Picking, from crystals of three elements, a crystal with a chosen transverse speed of sound

Problem: which of 10 crystals of three elements has a transverse speed of sound of 3.0 km/s, within 0.1 km/s? The transverse speed of sound is calculated for one candidate at a time with PET-OMat-S in UPET.

Already available for each candidate is its mean atomic mass, as listed here.

```
candidate	structure	mean atomic mass (u)
Fe2Ni2Ru	I4mm	66
Zn3Ga2Ag3	Pmm2	82
Al2AsP	Cm	40
MnZn2Te3	Imm2	95
Co5NiCu2	P4/mmm	60
Pt2Bi3P	P2_1	175
NbCoSi2	P4/mmm	52
VCrTe3	R-3	97
MoSiGe	Fdd2	66
Al5CoRh4	P4/m	61
```

Earlier results for crystals of three elements show that those with a higher mean atomic mass mostly have a lower transverse speed of sound. This guides the choice of the next candidate.

We begin with MnZn2Te3 and obtain 1.8 km/s.

As the value falls short of the target, the next candidate should have a lower mean atomic mass. This is Al2AsP, at 40 u, which gives 3.8 km/s.

By a straight line through the two latest results, the target lies near a mean atomic mass of 62 u. Trying Al5CoRh4 (61 u) gives 3.5 km/s.

To bring the result down, the search picks a crystal with a higher mean atomic mass: Zn3Ga2Ag3 (82 u). It gives 1.6 km/s.

To bring the value up, the next candidate has a lower mean atomic mass: Fe2Ni2Ru (66 u). It returns 3.0 km/s.

That result matches the target of 3.0 km/s, and the search stops after five runs.